# Matching a required effective electron mass within crystals of four elements

Among 10 crystals of four elements, the aim is to find one whose effective electron mass equals 0.68 mₑ to within 0.06 mₑ. Candidates are calculated one after another with optB88-vdW in SIESTA. All calculations start from structures relaxed beforehand with PBE. The band gap of the candidates, as obtained in earlier calculations, is summarised in the following table.

| candidate | structure | band gap (eV) |
|---|---|---|
| SrSn2PbO6 | I4mm | 0.60 |
| MgCdW2O8 | P2 | 2.98 |
| WMoPb2O8 | I-4 | 2.93 |
| SiGeSn2O8 | P2/m | 0.93 |
| SrZr2PbO6 | I4mm | 3.28 |
| Al5In2BN8 | P3m1 | 1.07 |
| Ba3Ti2SnO9 | P4/mmm | 1.75 |
| Sc2AlGaO6 | Cm | 2.75 |
| MgHgW2O8 | P2 | 2.53 |
| Zr2HfSiO8 | Cmmm | 2.41 |

Earlier results for crystals of four elements show that those with a larger band gap mostly have a larger effective electron mass. This guides the choice of candidates. For Zr2HfSiO8, the first candidate, the calculation gives 0.80 mₑ. This result is too high, so the next candidate has a smaller band gap: Ba3Ti2SnO9, with 1.75 eV. It gives 0.66 mₑ. This crystal fulfils the condition, which concludes the search.